This search concerns Si2GeN4 (R3m). We want the pressure at which its mean nearest-neighbour distance is 1.8249 Å, within 0.0010 Å. All runs use LDA in VASP. Pick the setting from this list: 0, 2.5, 5, 7.5 and 10 GPa. Other values cannot be run.

First we calculate at 2.5 GPa. This gives 1.8304 Å.

The current value is too high. Because pressure usually brings the atoms closer together, the next setting is 5 GPa. This run gives 1.8252 Å. This lies within the tolerance. The search took two runs.